Which of 8 crystals of space group Pm has a band gap of 3.640 eV, within 0.070 eV? Candidates are calculated one by one with HSEsol in VASP. These calculations start from structures relaxed with PBE. Candidates with their known mean atomic mass:

\begin{tabular}{lr}
\hline
candidate & mean atomic mass (u) \\
\hline
Al12SbAs9P2 & 49.2 \\
AlGa2BiN4 & 53.9 \\
MgZn2CdSn2O8 & 45.2 \\
CoGeSnO4 & 44.9 \\
GaIn3P4 & 67.3 \\
Sb4Te4SeS & 110.8 \\
Zn3Be2Te3SeS & 70.8 \\
SiGe5N8 & 35.9 \\
\hline
\end{tabular}

Among crystals of space group Pm, earlier results link a higher mean atomic mass to a smaller band gap in most cases. The search uses this to pick the next candidate. Starting with AlGa2BiN4, the band gap comes out as 0.474 eV. The result is below target, so SiGe5N8, with a lower mean atomic mass of 35.9 u, is next. It gives 3.614 eV. This crystal is the one the search was looking for.